## The pressure at which Sr2Tl2PN (Pmmm) reaches a target volume per atom

At which pressure does Sr2Tl2PN (Pmmm) have a volume per atom of 28.91 Å³, within 0.08 Å³? We answer this question with PBE calculations in SIESTA. Our runs are limited to the settings 0, 0.5, 1 and 2 GPa.

The first run, at 0 GPa, gives 29.39 Å³. So far the result is too high. We know that pressure lowers the volume per atom. This points to 1 GPa, which yields 28.55 Å³.

The last two runs suggest, by a straight line, that the target lies at about 0.57 GPa. We therefore run at 0.5 GPa, the closest available choice, and get 28.95 Å³. The result falls within the tolerance, so no further run is needed.